Runs in the unnamed code with PBEsol are used to find the biaxial strain in the (100) plane at which the volume per atom of Mn3O4 (I4_1/amd) comes to 10.93 Å³, to within 0.02 Å³. Runs are possible only at -1, 0, +1 and +2 %.

A first run is made at +2 %. It gives 11.37 Å³. So far the result is too high. It is known that stretching a crystal usually gives it more volume. The search therefore moves to +1 %, which gives 11.22 Å³.

Drawing a straight line through the last two results puts the target near −0.9 %. At −1 %, the nearest available, the value is 10.92 Å³. This is close enough, and the search ends.